Using PBEsol in VASP, we calculate the substitution energy of 13 aluminium-doped crystals one at a time until one comes to -2.661 eV, within 0.100 eV. For each candidate, the change in volume per atom is available from previous calculations and is listed below.

```
candidate    crystal structure                      defect  change in volume (%)
Ga4InSb5                    Cm  Al-doped, cell of 30 atoms                  0.16
Cs4Au7Sn2                 R-3m  Al-doped, cell of 26 atoms                 -1.90
Au2Pb              cubic Laves  Al-doped, cell of 24 atoms                 -1.51
Pt2SiGe                 Pmn2_1  Al-doped, cell of 32 atoms                 -0.43
MgZn5Se3S3                P3m1  Al-doped, cell of 36 atoms                  1.59
Sc3InN4                   Cmmm  Al-doped, cell of 32 atoms                 -2.13
SiGe5N8                    I-4  Al-doped, cell of 28 atoms                  0.29
Ga4SnO8                   C2/m  Al-doped, cell of 26 atoms                 -0.89
Zn3Hg2Te3S2                R3m  Al-doped, cell of 30 atoms                  1.12
IrO2                  P4_2/mnm  Al-doped, cell of 24 atoms                 -1.78
GaN                   wurtzite  Al-doped, cell of 36 atoms                 -0.44
RuSi                     P2_13  Al-doped, cell of 32 atoms                  0.28
Mg3ZnO4                  Pm-3m  Al-doped, cell of 64 atoms                  0.47
```

Previous results for aluminium-doped crystals point to a simple trend, in which those with a larger change in volume per atom mostly also have a higher substitution energy. The choice of candidates follows this trend.

1. Starting with Al-doped GaN, we get -1.752 eV.
2. The result is above the target, so we pick a crystal with a smaller change in volume per atom. Al-doped Ga4SnO8, at -0.89 %, gives -2.716 eV.

This is the crystal we were looking for, and the search ends here.